### Crystals of three elements with a chosen effective electron mass

Here we look for a crystal among 13 crystals of three elements with an effective electron mass of 0.186 mₑ, within 0.040 mₑ, calculating the effective electron mass with SG4 in VASP 6.6.1 candidate by candidate.

Here are the candidates together with their band gap, as found in earlier calculations.

\begin{tabular}{lrr}
\hline
candidate & structure & band gap (eV) \\
\hline
Mg2GeO4 & I-42d & 3.301 \\
MgBe7C4 & P-43m & 0.772 \\
MgGeAs2 & I-42d & 0.711 \\
MgBeC & half-Heusler & 0.750 \\
MgGeN2 & I-42d & 2.581 \\
ScCuSe2 & I-42d & 1.052 \\
MgCd4Te5 & R3m & 0.931 \\
AlAgTe2 & P-4m2 & 0.610 \\
SrSnO3 & cubic perovskite & 1.322 \\
Mg3BeC2 & Pn-3m & 0.551 \\
ThZr2O6 & C2/m & 4.406 \\
Ba2Cu2O3 & C2/m & 1.750 \\
Bi2TeO6 & Cmce & 1.360 \\
\hline
\end{tabular}

The choice here is guided by earlier results for crystals of three elements, where a larger band gap has mostly come with a larger effective electron mass.

1. The first crystal calculated is MgCd4Te5. Its effective electron mass is 0.081 mₑ.
2. Too low. Moving to a larger band gap, the next choice is SrSnO3 (1.322 eV), which yields 0.197 mₑ.

That matches 0.186 mₑ within the tolerance, so this crystal is the one sought, found after two runs.